This search looked for a volume per atom of 20.618 Å³, within 1.000 Å³, among 12 crystals of two elements. The volume per atom was computed candidate by candidate with PBE+D3(BJ) in GPAW. The table below gives the known mean atomic mass of every candidate.

| candidate | mean atomic mass (u) |
|---|---|
| SnTe2 (CdI2 type) | 124.6 |
| SbI3 (P-31m) | 125.6 |
| CdSe (rock salt) | 95.7 |
| RuS2 (Pa-3) | 55.1 |
| RuBr3 (P6_3/mcm) | 85.2 |
| Al2O3 (R-3c) | 20.4 |
| CdTe (P3m1) | 120.0 |
| CaF2 (fluorite) | 26.0 |
| ZnSe2 (P6_3/mmc) | 74.4 |
| CuCl (I4_1/amd) | 49.5 |
| KBr (rock salt) | 59.5 |
| TiBr3 (P-1) | 71.9 |

The search drew on earlier results for crystals of two elements, in which a higher mean atomic mass mostly coincided with a larger volume per atom.

The first candidate was SnTe2, with a calculated volume per atom of 30.125 Å³. Too high. A lower mean atomic mass was sought, and CdSe, at 95.7 u, gave 22.483 Å³. The last two results, joined by a straight line, pointed to a mean atomic mass of about 88.6 u. Among the remaining crystals, RuBr3 was closest at 85.2 u, giving 25.948 Å³. For RuBr3, the value went the wrong way despite the rule of thumb. The mean atomic mass alone did not decide the outcome, and the search went on. Since the value exceeded the target, TiBr3 was chosen for its lower mean atomic mass of 71.9 u. Its result was 26.545 Å³. With TiBr3 the result moved away from the target, contrary to the rule of thumb. More than the mean atomic mass was involved, so the search went on. Since the value exceeded the target, CuCl was chosen for its lower mean atomic mass of 49.5 u. Its result was 20.262 Å³. The match was found here, after five runs.